### A survey of crystals of space group P6_3/mmc for a target mean nearest-neighbour distance

Calculations with MACE 0.3.16, using MACE-MPA-0, are performed candidate by candidate in order to find which of 11 crystals of space group P6_3/mmc has a mean nearest-neighbour distance of 2.158 Å, within 0.020 Å. For each candidate, the mean atomic mass is available beforehand, as shown below.

| candidate | mean atomic mass (u) |
|---|---|
| Re2Si | 133.50 |
| LiCuH2 | 18.13 |
| Zn2AlInO5 | 39.17 |
| Ag | 107.87 |
| VHI | 59.62 |
| Ni3Sb | 74.46 |
| HfTi2C2 | 59.65 |
| Zr4Al3C6 | 39.84 |
| CoIrGe | 107.93 |
| RuGe | 86.85 |
| Fe2W | 98.51 |

Among crystals of space group P6_3/mmc, a higher mean atomic mass has generally gone together with a larger mean nearest-neighbour distance in earlier results. The search makes use of this.

The first candidate is CoIrGe, whose mean nearest-neighbour distance comes out at 2.478 Å. This is too high, so a crystal with a lower mean atomic mass is taken next: Ni3Sb, whose mean atomic mass is 74.46 u. It gives 2.584 Å. That Ni3Sb moves the result away from the target indicates that the mean atomic mass is only a partial guide. The search is continued. To lower the result, a candidate with a lower mean atomic mass is needed, and LiCuH2 (18.13 u) is calculated next, giving 1.966 Å. A linear estimate places the target at a mean atomic mass of about 35.63 u, and the remaining candidate nearest to it is Zn2AlInO5, whose mean atomic mass is 39.17 u. Its result is 1.976 Å. This is too low, so a crystal with a higher mean atomic mass is taken next: HfTi2C2, whose mean atomic mass is 59.65 u. It gives 2.147 Å. As the value lies within the tolerance of the target, this crystal is the one sought, found after five runs.